### NiB (Cmcm): finding the pressure that gives a chosen mean nearest-neighbour distance

We seek the pressure at which the mean nearest-neighbour distance of NiB (Cmcm) comes to 1.9137 Å, within 0.0010 Å. Each run is a calculation with PBEsol in VASP 6.6.1. Only the settings 0, 3, 6, 9 and 12 GPa can be computed.

The search starts at 9 GPa, where the value is 1.9190 Å. The value so far is too high. It is known that pressure usually brings the atoms closer together. The next setting is therefore 12 GPa, on the side this points to. It gives 1.9140 Å. This meets the target of 1.9137 Å within the tolerance. The search stops after two runs.